**Which pressure gives LiH (rock salt) the lattice parameter a I want**

I wanted the pressure at which LiH (rock salt) has a lattice parameter a of 3.6717 Å, to within 0.0200 Å. To find it, I ran LDA in Quantum ESPRESSO. The only settings available for runs are 0, 5, 10 and 20 GPa.

Starting at 0 GPa, I get 3.9102 Å. The result so far is too high. Since pressure usually shortens the lattice parameters, I moved to 5 GPa, which gives 3.7779 Å. The linear estimate from the last two points is about 9.0 GPa. I ran the closest available setting, 10 GPa, and got 3.6808 Å. This lies within the tolerance, which ends the search after three runs.